# Searching crystals with the rock-salt structure for the desired elastic constant C11

This section follows a search through 11 crystals with the rock-salt structure for an elastic constant C11 of 330.1 GPa, with a tolerance of 10.0 GPa, where each candidate was calculated in turn with rev-vdW-DF2 in CP2K 2026.2. Previous calculations supply the volume per atom for all candidates, listed in the table that follows.

```
candidate  volume per atom (Å³)
YP                       22.607
InN                      13.134
SrO                      17.529
CaTe                     32.132
YAs                      24.545
ZrC                      12.890
KF                       19.049
KH                       22.305
PbTe                     35.968
GaN                       9.778
RbF                      22.764
```

Earlier results for crystals with the rock-salt structure show that those with a larger volume per atom mostly have a lower elastic constant C11, and this guided the choice of candidates. Starting with KF, the calculation yields 74.0 GPa. To raise the value, the search moves to a smaller volume per atom and takes GaN (9.778 Å³), which gives 323.5 GPa. This crystal meets the target within the tolerance and ends the search.